Si3N4 (Fd-3m): share of Si replaced by Ge needed for a given mean nearest-neighbour distance

Si3N4 (Fd-3m), mean nearest-neighbour distance. Want 1.8074 Å, within 0.0060 Å. Will scan share of Si replaced by Ge. PET-OMat-S+D3(BJ) calculations in UPET. We can compute at 0, 33.3, 66.7, 83.3 and 100 % and at no other settings.

First run at 100 %: 1.9283 Å. The first run used the setting at one end of the range. Its value was too high. Only settings on one side are left, so 83.3 % is next. It gives 1.9089 Å. Closer, still short. Further to 66.7 %. Result: 1.8964 Å.

Right direction, not far enough. Next: 0 %. It gives 1.8034 Å. The result is within the tolerance. The search is finished after four runs. Between the runs, 1.8074 Å is reached at about 2.9 % by interpolation.